# A search for a given formation energy among crystals that contain tungsten

Using GPAW with PBE+D3(BJ), candidates from 15 crystals that contain tungsten are calculated one by one until the formation energy matches −0.7163 eV/atom within 0.0400 eV/atom. Before starting, look at the volume per atom of the candidates, which earlier calculations provide:

| candidate | structure | volume per atom (Å³) |
|---|---|---|
| NbWO4 | Cm | 11.895 |
| Nb2W2Se5S3 | Pm | 19.515 |
| VWP2Cl2 | P-6m2 | 16.104 |
| WS3 | ReO3 type | 25.146 |
| WSnS4 | Cm | 20.027 |
| TaW3S8 | P-6m2 | 17.719 |
| WMo3Se8 | Pm | 20.104 |
| WSnSe2S2 | P3m1 | 20.699 |
| W2SeS3 | P-3m1 | 17.977 |
| WMoTe4 | P-6m2 | 24.022 |
| TaWS4 | C2/m | 18.082 |
| WS3 | P4/ncc | 23.394 |
| ZrWS4 | P-6m2 | 19.283 |
| WMoSe2S2 | Cm | 18.558 |
| NbWS4 | Pmma | 18.031 |

Earlier results for crystals that contain tungsten show that those with a larger volume per atom mostly have a higher formation energy, and this guides the choice. The search begins with ZrWS4, whose formation energy is −1.1425 eV/atom. Since the result is too low, we pick a crystal with a larger volume per atom, namely WSnSe2S2 (20.699 Å³), and get −0.3592 eV/atom. A straight line through the last two results puts the target at a volume per atom of about 20.053 Å³. Among the candidates left, WSnS4 comes nearest (20.027 Å³), and it gives −0.4389 eV/atom. The result is too high, so the search moves to a smaller volume per atom. For Nb2W2Se5S3, with 19.515 Å³, the value is −0.8378 eV/atom. Here the search comes to an end without finding a suitable crystal. Based on the results and on the rule used to choose candidates, a volume per atom between 19.515 Å³ and 20.027 Å³ would be needed, but none of the untried candidates has one. For reference, the closest result was for Nb2W2Se5S3, at −0.8378 eV/atom.